From a set of 11 films that contain aluminium, a crystal with a minimum direct gap of 1.040 eV, within 0.100 eV, is to be found. For this, r2SCAN+D3(BJ) calculations in the unnamed code are carried out on one candidate after another. Earlier calculations provide the mean nearest-neighbour distance for every candidate. These values are given in the following table.

```
candidate	crystal structure	film	mean nearest-neighbour distance (Å)
AlInBiAs(11-20)	R3m	20.1 Å	2.5610
ZnAlInO4(11-20)	R3m	4.9 Å	1.8841
AlN(11-20)	P6_3/mmc	5.0 Å	1.8733
Y2ScAlO6(11-20)	P-6m2	5.3 Å	1.9599
AlGa2N3(110)	–	10 Å, Al at the surface	1.8723
AlGa4P5(100)	Imm2	5.8 Å	2.3289
AlCuO2(10-10)	P6_3/mmc	12.3 Å	1.8501
GaAlN2(100)	P-4m2	14.1 Å	1.8798
Al3GaO6(11-20)	R-3	9.8 Å	1.8029
Al2GaAsP2(010)	Imm2	5.9 Å	2.3571
Sc4AlGaN6(010)	C2/m	13.8 Å	2.0980
```

The choice of the next candidate is guided by earlier results for films that contain aluminium, in which a larger mean nearest-neighbour distance is mostly accompanied by a smaller minimum direct gap.

The search starts with AlGa2N3(110), for which the calculation gives 2.359 eV.

To bring the result down, a candidate with a larger mean nearest-neighbour distance is needed. The next calculation is for Sc4AlGaN6(010), with a mean nearest-neighbour distance of 2.0980 Å, and gives 0.945 eV.

The crystal thus meets the target of 1.040 eV, and the search concludes.